Finding the biaxial strain in the (001) plane at which Co2Pt2Si3Ge (Pm) reaches a target strain normal to the plane

Using PET-MAD-S 1.6 in UPET 0.3.1, I look for the biaxial strain in the (001) plane at which Co2Pt2Si3Ge (Pm) reaches a strain normal to the plane of −1.08 %, within 0.20 %. Runs are available at -2.4, -1.2, +1.2 and +2.4 % and at no other settings.

At +2.4 %, the result is −2.30 %. The value so far is too low. Since a crystal that is stretched in a plane usually gets thinner across it, I moved to +1.2 %, which gives −1.12 %. This meets the target within the tolerance, which ends the search after two runs.